Crystals of space group P-6m2 screened for a given maximum zone-centre phonon frequency without LO shift

Calculations with LDA in SIESTA were made, one candidate at a time, to find which of 15 crystals of space group P-6m2 had a maximum zone-centre phonon frequency without LO shift of 699.9 cm⁻¹ within 30.0 cm⁻¹.

The candidates, with their mean atomic mass as already known:

<table>
<tr><th>candidate</th><th>mean atomic mass (u)</th></tr>
<tr><td>TaCo6W</td><td>89.8</td></tr>
<tr><td>CuSiN2</td><td>29.9</td></tr>
<tr><td>WPI</td><td>113.9</td></tr>
<tr><td>WPCl</td><td>83.4</td></tr>
<tr><td>BN</td><td>12.4</td></tr>
<tr><td>NbSnS4</td><td>56.6</td></tr>
<tr><td>In2SeS</td><td>85.2</td></tr>
<tr><td>NbMoS4</td><td>52.8</td></tr>
<tr><td>SiSnC2</td><td>42.7</td></tr>
<tr><td>SiSnN2</td><td>43.7</td></tr>
<tr><td>MoTeSe</td><td>100.8</td></tr>
<tr><td>Zr3TaC4</td><td>62.8</td></tr>
<tr><td>BSbN2</td><td>40.1</td></tr>
<tr><td>GaBSbN</td><td>54.1</td></tr>
<tr><td>Sr2IBr3</td><td>90.3</td></tr>
</table>

Earlier results for crystals of space group P-6m2 showed that those with a higher mean atomic mass mostly had a lower maximum zone-centre phonon frequency without LO shift. This guided the choice of candidates. The calculation for BN, taken first, gave 1423.0 cm⁻¹. The value was above the target. A higher mean atomic mass was needed, and Zr3TaC4, at 62.8 u, gave 691.3 cm⁻¹. That result was within the tolerance, and the search among the crystals ended with this one.